# Searching crystals of space group P3m1 for one with the wanted volume per atom

I looked for one of 14 crystals of space group P3m1 with a volume per atom of 31.424 Å³ within 0.500 Å³, calculating the candidates one by one with PBE+D3(BJ) in Quantum ESPRESSO 7.5. The mean atomic mass of every candidate is already known and is listed below.

```
candidate   mean atomic mass (u)
GaIn5Se5S                   89.2
Hg2PCl                     116.9
AlGa2B3Sb6                  77.5
Bi2TeSe                    156.1
Al4TeSe2S                   53.2
Ga4Tl4Se7S                 105.1
Ga8Se7S                     71.4
BiAsTe                     137.2
Ga3InTe4                   104.3
CuSbPCl                     62.9
Al2B4As3N3                  30.3
Hg6SeS5                    120.2
AlB3AsN3                    22.0
GePbP2                      85.4
```

I chose candidates with one trend in mind: in earlier results for crystals of space group P3m1, those with a higher mean atomic mass tend to have a larger volume per atom. For AlGa2B3Sb6, the first candidate, the volume per atom came out as 20.495 Å³. With the result too low, I turned to Bi2TeSe, which has a higher mean atomic mass (156.1 u), and obtained 31.149 Å³. This crystal fits the target, so no further candidates needed checking.